We look for the uniaxial strain along z that gives TiO2 (anatase) a band gap of 2.04 eV, within 0.01 eV. Each run is a PBE calculation in the unnamed plane-wave code. Only the settings -3, -2.4, -1.8 and 0 % can be used for the runs.

First we calculate at -2.4 %. This gives 2.06 eV. This is too high. One run does not show which way to go. So we make a second run at -3 %. It gives 2.04 eV. This is within the tolerance, so the search ends.